Which of 15 films with (11-20) faces has an electron affinity of 4.445 eV, within 0.100 eV? We calculate the electron affinity with LDA in GPAW, one candidate after another.

For each candidate, the band gap is already known from earlier calculations:

| candidate | crystal structure | film | band gap (eV) |
|---|---|---|---|
| Zn2CdSe3(11-20) | P3m1 | 4.0 Å | 2.121 |
| CdPbTeSe(11-20) | R3m | 4.2 Å | 1.258 |
| Zn2CdTe3(11-20) | P3m1 | 8.7 Å | 1.625 |
| K2ICl(11-20) | R-3m | 9.1 Å | 3.642 |
| Si3Ge(11-20) | P3m1 | 5.8 Å, H-capped | 2.018 |
| ZnCdPF(11-20) | P-6m2 | 6.1 Å | 0.947 |
| MgZn2CdO4(11-20) | P3m1 | 4.9 Å | 1.587 |
| AlInAsP(11-20) | R3m | 4.1 Å | 1.751 |
| GaInSbAs(11-20) | R3m | 4.3 Å | 1.314 |
| BaSrCuBrO2(11-20) | R3m | 6.1 Å | 1.300 |
| BP(11-20) | wurtzite | 7.9 Å | 0.970 |
| ZnHgTeSe(11-20) | R3m | 6.4 Å | 1.170 |
| Sr2CaF6(11-20) | P-3m1 | 5.9 Å | 5.488 |
| Ga2AsP(11-20) | R3m | 7.8 Å | 0.995 |
| Cd2TeSe(11-20) | P3m1 | 8.8 Å | 1.487 |

Earlier results for films with (11-20) faces show that those with a larger band gap mostly have a smaller electron affinity. This guides the choice of candidates. For the first candidate, Zn2CdTe3(11-20), the calculation yields 3.763 eV. The value falls short of the target, so we move to BP(11-20), whose band gap of 0.970 eV is smaller. It gives 4.840 eV. A straight line through the last two results puts the target at a band gap of about 1.210 eV. Of the remaining candidates, ZnHgTeSe(11-20) comes closest, with 1.170 eV, and gives 4.264 eV. The result is too low. A smaller band gap points to Ga2AsP(11-20), with 0.995 eV, and the calculation gives 4.347 eV. With this value within the tolerance, the search has found its crystal after four runs.